Selection of a crystal of prescribed volume per atom from crystals that contain lutetium

Which of 13 crystals that contain lutetium has a volume per atom of 21.5 Å³ (tolerance 0.4 Å³)? Candidates are evaluated sequentially with PBE in the unnamed plane-wave code.

The following table lists the known mean atomic mass of each candidate.

<table>
<tr><th>candidate</th><th>structure</th><th>mean atomic mass (u)</th></tr>
<tr><td>LuY2N3</td><td>P-3m1</td><td>65.8</td></tr>
<tr><td>LuPdO2</td><td>P6/mmm</td><td>78.3</td></tr>
<tr><td>LuY3O2</td><td>R-3m</td><td>78.9</td></tr>
<tr><td>LuTa2</td><td>P6/mmm</td><td>179.0</td></tr>
<tr><td>Lu4Se</td><td>Pm-3m</td><td>155.8</td></tr>
<tr><td>LuCuSe2</td><td>R-3m</td><td>99.1</td></tr>
<tr><td>LuYN2</td><td>P4/mmm</td><td>73.0</td></tr>
<tr><td>LuSc4Se3</td><td>Pm-3m</td><td>74.0</td></tr>
<tr><td>LuTa2Ag</td><td>P4/nmm</td><td>161.2</td></tr>
<tr><td>Lu2AlN3</td><td>P6/mmm</td><td>69.8</td></tr>
<tr><td>LuAl3N4</td><td>P3m1</td><td>39.0</td></tr>
<tr><td>Lu2Si2O</td><td>P4/mmm</td><td>84.4</td></tr>
<tr><td>LuYO</td><td>P-3m1</td><td>93.3</td></tr>
</table>

The selection is guided by earlier results for crystals that contain lutetium: in these, mean atomic mass and volume per atom mostly increase together.

The search starts with LuY2N3: 14.3 Å³. The value falls short of the target. Lu4Se, whose mean atomic mass is higher at 155.8 u, is calculated next. It gives 29.8 Å³. The last two points, taken as linear, give a mean atomic mass of about 107.6 u for the target. The nearest remaining candidate, LuCuSe2 with 99.1 u, gives 21.2 Å³. The crystal therefore matches the target of 21.5 Å³ within tolerance, after three runs.